At which strain along [111] under uniaxial stress does the density of RuS2 (Pa-3) come to 6.214 g/cm³, within 0.006 g/cm³? Calculations with PBE in VASP 6.6.1 answer this. Only the settings -4.5, -3, -1.5 and 0 % can be used for the calculations.

A first run at 0 % gives 6.098 g/cm³.

So far the result is too low. It is known that stretching a crystal usually lowers its density, and this points to -1.5 % as the next setting. That run gives 6.140 g/cm³.

A straight line through the last two runs reaches the target at about -4.1 %. The nearest available setting is -4.5 %, which gives 6.218 g/cm³.

This meets the tolerance, and no further runs are needed.